Which of these 11 crystals of space group R3 has a band gap of 1.281 eV, within 0.200 eV? We calculate the band gap one candidate at a time, using r2SCAN in VASP. The crystal structures were relaxed beforehand with PBEsol. The search starts from the known mean atomic mass of each crystal, listed here.

```
candidate,mean atomic mass (u)
Li7SbO6,19
Zn2SiSnO6,37
Fe3RuC4,40
MgZn5O6,37
Cd2GeSnO6,51
Y2AlGaO6,37
YGa3O6,39
ScAlGa2Se6,69
SrSiSb,79
NaAgBi2O6,64
Li4TaV2BiO12,36
```

Guide for the choice: among crystals of space group R3, a higher mean atomic mass has mostly come with a smaller band gap in earlier results.

First candidate: SrSiSb. Its band gap is 0.000 eV. The result is below target. We move to a lower mean atomic mass and pick ScAlGa2Se6 (69 u). Result: 1.188 eV. This crystal fits the target 1.281 eV. The search ends here, after two runs.